### Tuning the band gap of GaIn3S6 (R3) by biaxial strain in the (0001) plane

Problem: for GaIn3S6 (R3), which biaxial strain in the (0001) plane brings the band gap to 0.432 eV within 0.020 eV? Each trial is a revTPSS calculation in VASP. The search is restricted to -3, -1.5, 0, +1.5 and +3 %, since no other settings can be run.

A first run at 0 % yields 0.578 eV.
The value is above the target, but one point gives no direction. A second run at +1.5 % gives 0.441 eV.
Close enough to 0.432 eV, within the tolerance. Done.